# Setting the volume per atom of TiTa2Co8Ir (Cm) by way of the biaxial strain in the (001) plane

The aim is to find the biaxial strain in the (001) plane at which TiTa2Co8Ir (Cm) has a volume per atom of 11.85 Å³, to within 0.04 Å³. The runs use PBE in VASP 6.6.1. Calculations can be done at -2, -1, 0, +1 and +2 % and at no other setting.

We start at 0 % and get 12.23 Å³. The value so far is too high. Since stretching a crystal usually gives it more volume, the next setting to try is -2 %. It gives 11.87 Å³. That is within the tolerance, so the search stops here.